The question in this part is which of 11 crystals of space group Cc has a band gap of 1.0 eV, within 0.2 eV, where the band gap is calculated for one candidate at a time with HSE06@PBE in GPAW 26.7.0. All calculations were done on structures that had previously been relaxed with PBE. The table below lists the known mean atomic mass of all the candidates.

```json
[
  {"candidate": "AlGa2As3", "mean atomic mass (u)": 65},
  {"candidate": "Pb4TeS3", "mean atomic mass (u)": 132},
  {"candidate": "Au2PbS3", "mean atomic mass (u)": 116},
  {"candidate": "SiC2N4", "mean atomic mass (u)": 15},
  {"candidate": "AlGa2N3", "mean atomic mass (u)": 35},
  {"candidate": "Ga2Te2S", "mean atomic mass (u)": 85},
  {"candidate": "BaSeS", "mean atomic mass (u)": 83},
  {"candidate": "AsPO5", "mean atomic mass (u)": 27},
  {"candidate": "SbPO5", "mean atomic mass (u)": 33},
  {"candidate": "SiGeN2O", "mean atomic mass (u)": 29},
  {"candidate": "BiPO5", "mean atomic mass (u)": 46}
]
```

For crystals of space group Cc, earlier results indicate that a higher mean atomic mass usually goes together with a smaller band gap. This helped in deciding which candidate to try.

The first calculation was done for BaSeS, and the result is 2.0 eV. Since the result is too high, I chose a crystal with a higher mean atomic mass next, namely Au2PbS3 (116 u), and it gives 0.9 eV. That is within the tolerance, which identifies this crystal as the one being searched for.